# Biaxial strain in the (0001) plane as a means to set the maximum zone-centre phonon frequency without LO shift of Ga2TeSe (R3m)

The aim here is to find the biaxial strain in the (0001) plane that gives Ga2TeSe (R3m) a maximum zone-centre phonon frequency without LO shift of 305.9 cm⁻¹, within 0.7 cm⁻¹. All runs use r2SCAN+D3(BJ), in VASP 6.6.1. The available runs are limited to -3.6, -2.4, -1.2 and 0 %.

Starting at 0 %, the value is 298.2 cm⁻¹. Too low a result at the end of the range leaves only one direction open. The first run gave such a result. The next run therefore uses -2.4 %. It yields 306.0 cm⁻¹. This meets the target of 305.9 cm⁻¹ within the tolerance. The search is complete.